Finding the pressure that gives HfTiO4 (Pmmn) the volume per atom we want

Suppose we want the volume per atom of HfTiO4 (Pmmn) to be 9.81 Å³, give or take 0.05 Å³. What pressure is needed? Calculations with PET-MAD-S 1.6, using UPET 0.3.1, will tell us. Each calculation has to use one of the settings listed here: 0, 5, 10, 15 and 20 GPa.

Starting at 0 GPa, we obtain 10.53 Å³. At the moment the value is too high. It helps to recall that pressure lowers the volume per atom. Following this, we choose 5 GPa, and the result is 10.25 Å³. The last two runs define a straight line, which crosses the target near 12.9 GPa. The closest setting on offer is 15 GPa. It gives 9.81 Å³. This lies within the tolerance, so the search is finished after three runs.